The aim is to find the strain along [100] under uniaxial stress at which InPb4Te5 (I4/mmm) has a mean nearest-neighbour distance of 3.216 Å, to within 0.001 Å. The runs use r2SCAN in the unnamed code. The choice is limited to -3, -2, -1 and 0 %. Settings in between can't be run.

The search begins at 0 %, with a result of 3.224 Å.

We are too high at the moment. Since stretching a crystal usually moves its atoms apart, −2 % is the sensible next step. It comes out at 3.216 Å. Good enough. The search is finished.